## Searching crystals of space group P4mm that contain selenium for a wanted longitudinal speed of sound

To find which of 11 crystals of space group P4mm that contain selenium has a longitudinal speed of sound of 3.523 km/s, within 0.060 km/s, we run PBEsol calculations in VASP on one candidate at a time.

We start from the mean nearest-neighbour distance values of the candidates, which come from earlier calculations:

| candidate | mean nearest-neighbour distance (Å) |
|---|---|
| NaLiAg2Se2 | 2.77 |
| NaLiCu2Se2 | 2.60 |
| Sr2Cu2SeSF2 | 2.43 |
| Li2Ag2TeSe | 2.73 |
| Li2Cu2TeSe | 2.60 |
| Na2Zn2SeC | 2.45 |
| WSeO6 | 1.73 |
| K2Ag2TeSe | 3.00 |
| Cu2Ag2TeSe | 2.66 |
| Na2Ag2TeSe | 2.88 |
| TiPbSeO2 | 2.16 |

In earlier results for crystals of space group P4mm that contain selenium, the longitudinal speed of sound mostly falls as the mean nearest-neighbour distance rises, so a larger mean nearest-neighbour distance points to a lower longitudinal speed of sound. This guides our choice. First comes Na2Zn2SeC: 3.644 km/s. Too high. We pick a crystal with a larger mean nearest-neighbour distance, NaLiCu2Se2 (2.60 Å), and get 3.503 km/s. That is close enough to the target of 3.523 km/s, so this crystal is the answer.